At which biaxial strain in the (0001) plane does the mean nearest-neighbour distance of YScAlN3 (P3m1) come to 2.227 Å, within 0.001 Å? The search answers this with MACE-MPA-0 calculations in MACE. Calculations are available only at 0, +0.5, +1 and +1.5 %.

Run 1 is at +0.5 % and gives 2.224 Å. A result that is too low calls for a change of setting. The change is chosen because stretching a crystal usually moves its atoms apart. +1.5 % is taken next. It yields 2.237 Å. The runs at +0.5 % and +1.5 % lie on either side of the target. A run at +1 % follows. Its result is 2.231 Å. No setting meets the tolerance. The target of 2.227 Å falls between the results for +0.5 % and +1 %. These two settings are neighbours. +0.5 % comes closest, at 2.224 Å. Linear interpolation puts the target at about +0.71 %.